Which share of Te replaced by S gives Mg3CdTe3Se (Pmm2) a bulk modulus of 39 GPa? The tolerance is 1 GPa. Runs with PET-MAD-S 1.6 in UPET 0.3.1 settle this. Runs are available only at the following settings: 0, 33.3, 66.7 and 100 %.

At 100 % the result is 56 GPa. The opening run used the extreme setting at one end. Its value lay above the target. The remaining candidates all lie on one side of it. Of these, 66.7 % comes next. It yields 49 GPa. The last two runs define a straight line. It meets the target at about 19 %. At 33.3 %, the nearest setting, the value is 43 GPa. A straight line through the last two runs reaches the target at about 11 %. The nearest available setting is 0 %. It gives 38 GPa. This is close enough to the target. No further runs are needed.